Which of 9 crystals of space group R3m that contain sulfur has a density of states at the Fermi level of 0.4 states/eV per atom, within 0.1 states/eV per atom? The density of states at the Fermi level is calculated with PBE+D3(BJ) in GPAW, one candidate at a time.

Each candidate has a mean nearest-neighbour distance from earlier calculations. These are listed below.

| candidate | mean nearest-neighbour distance (Å) |
|---|---|
| In2Te2S | 2.8011 |
| SnTeS | 2.8336 |
| ScSbTe2S | 2.8035 |
| TaS2 | 2.4678 |
| ReTeS | 2.4965 |
| NbS2 | 2.4636 |
| ReSeS | 2.4355 |
| NbSeS | 2.5042 |
| Ga2Te2S | 2.6339 |

Earlier results for crystals of space group R3m that contain sulfur show that those with a larger mean nearest-neighbour distance mostly have a lower density of states at the Fermi level. This guides the choice of candidates.

For ReTeS, the first candidate, the density of states at the Fermi level is 0.9 states/eV per atom.

Above target, so the next candidate is In2Te2S, with a larger mean nearest-neighbour distance of 2.8011 Å. It gives 0.3 states/eV per atom.

The crystal meets the criterion, so no further candidate is needed. Total: two runs.